**The band gap of crystals that contain gallium: looking for a match**

We search 11 crystals that contain gallium for a band gap of 0.919 eV, allowing 0.060 eV either way. One candidate at a time, the band gap is calculated with LDA in GPAW 26.7.0. For the geometry, we relied on structures that had already been relaxed with PBEsol.

For every candidate, the mean atomic mass is known in advance and listed below.

```
candidate	structure	mean atomic mass (u)
Al3Ga2InSb6	Pm	88.8
YAlGa2N4	P-42m	38.9
AlGaIn2N4	Cm	47.8
GaIn2N3	P3m1	56.9
GaTlSe2	I4/mcm	108.0
Al5GaP6	P31m	32.5
Al7Ga2As6P3	Cm	48.4
AlGaIn2Se6	P-6m2	80.0
Al2GaAs3	P3m1	58.1
GaTlTeSe	Fmmm	120.2
Cr2GaCuSe6	R3	71.1
```

Among crystals that contain gallium, a higher mean atomic mass usually goes with a smaller band gap, according to earlier results. This helps us decide which candidate to try next.

First up is GaTlSe2. Its band gap is 0.176 eV. That is too low, so next we take a crystal with a lower mean atomic mass: Cr2GaCuSe6, whose mean atomic mass is 71.1 u. It gives 0.000 eV. Cr2GaCuSe6 did not behave as the rule of thumb suggested: its result moved away from the target. So the mean atomic mass is not the whole story, and we keep searching. We are too low, which points to a crystal with a lower mean atomic mass. With 38.9 u, YAlGa2N4 fits, and it gives 1.547 eV. Joining the last two results with a straight line points to a mean atomic mass of about 52.0 u. Among the remaining crystals, Al7Ga2As6P3 is closest with 48.4 u. It yields 1.302 eV. A straight line through the last two results puts the target at a mean atomic mass of about 63.3 u. Of the candidates left, Al2GaAs3 comes nearest (58.1 u), and it gives 0.940 eV. So this crystal is the one we were searching for, and we can stop here.